## Finding the share of Se replaced by S that gives Bi4TeSe5 (C2/m) a target formation energy

At which share of Se replaced by S does the formation energy of Bi4TeSe5 (C2/m) come to -0.3801 eV/atom, within 0.0020 eV/atom? To answer this, PET-OMat-S+D3(BJ) calculations are run in UPET 0.3.1 at several settings. No run can be made at settings other than 0, 40, 60, 80 and 100 %.

The starting point is 40 %, and the result there is -0.3565 eV/atom. That is higher than needed. To find out which way to go, a second run is made at 0 %, with the result -0.3442 eV/atom. Since the value moved further from the target, the direction is reversed and the next run is at 80 %. The result is -0.3698 eV/atom. The last step went the right way but not far enough, so the next run is at 100 %, further on. It gives -0.3789 eV/atom. The search is complete after four runs, because this value is within the tolerance.